This search looks for the strain along [100] under uniaxial stress at which the minimum direct gap of KLaSn2O6 (P4/mmm) comes to 2.709 eV, within 0.010 eV, using SCAN in VASP 6.6.1. Our setup supports runs at -2.4, -1.2, 0, +1.2 and +2.4 % only.

The search begins at 0 %, with a result of 2.786 eV. The value lies above the target. A single run gives no direction, so we try -2.4 % next and obtain 2.926 eV.

The last two runs, joined by a straight line, point to roughly +1.3 %. At +1.2 %, the nearest available setting, the result is 2.707 eV. With the result inside the tolerance around the target of 2.709 eV, the search finishes after three runs.